Determination of the biaxial strain in the (001) plane at which ZrWTe8 (P422) attains a target mean nearest-neighbour distance

The aim was to find the biaxial strain in the (001) plane for which the mean nearest-neighbour distance of ZrWTe8 (P422) equals 2.840 Å to within 0.001 Å. To this end, PBEsol calculations were run with GPAW 26.7.0. Runs are available at 0, +1.2, +2.4 and +3.6 % only.

The first run, at +3.6 %, gave 2.847 Å.

So far the result is too high. It is known that stretching a crystal usually moves its atoms apart. Accordingly, +2.4 % is chosen as the next setting, and 2.844 Å is obtained.

According to a straight line through the last two runs, the target lies at about +0.8 %. The closest setting available, +1.2 %, gave 2.840 Å.

This lies within the tolerance, and the search is ended.

The runs are summarized below in chronological order.

| strain (%) | mean nearest-neighbour distance (Å) |
|---|---|
| 3.6 | 2.847 |
| 2.4 | 2.844 |
| 1.2 | 2.840 |